Goal: pick, from 14 crystals that contain magnesium, a crystal with a formation energy of −0.571 eV/atom within 0.060 eV/atom. The formation energy comes from r2SCAN runs in GPAW 26.7.0, one candidate at a time. Earlier calculations supply the mean nearest-neighbour distance for every candidate. The table collects these values.

\begin{tabular}{lrr}
\hline
candidate & structure & mean nearest-neighbour distance (Å) \\
\hline
Mg3Sb & Cu3Au type & 3.16 \\
Mg3P & Cu3Au type & 2.98 \\
MgCuO2 & P2\_1/m & 1.99 \\
MgZnSeS & P4/mmm & 2.62 \\
YMgAg & P6\_3/mmc & 2.99 \\
Mg2PBr & P-6m2 & 2.65 \\
Mg2Cd2Te2SeS & Pmm2 & 2.61 \\
LiMgPdSb & F-43m & 2.82 \\
SrMgS2 & P4/mmm & 2.85 \\
LiMgAuPd & F-43m & 2.75 \\
YMg & CsCl type & 3.30 \\
Mg3Zn3Se4O2 & R32 & 2.27 \\
Mg4Te3Se & P-43m & 2.68 \\
LiMgPtSn & F-43m & 2.79 \\
\hline
\end{tabular}

Earlier results for crystals that contain magnesium show that a larger mean nearest-neighbour distance mostly goes with a higher formation energy. This guides the choice of the next candidate. First, Mg3Sb yields −0.188 eV/atom. That is too high, so the next candidate has a smaller mean nearest-neighbour distance: Mg3P, at 2.98 Å. It gives −0.143 eV/atom. Mg3P breaks the rule of thumb and moves the value away from the target. Other factors besides mean nearest-neighbour distance clearly matter, so the search proceeds. To bring the value down, we pick a crystal with a smaller mean nearest-neighbour distance, LiMgAuPd at 2.75 Å. It gives −0.515 eV/atom. The result lies within the tolerance, so this is the crystal we look for, found after three runs.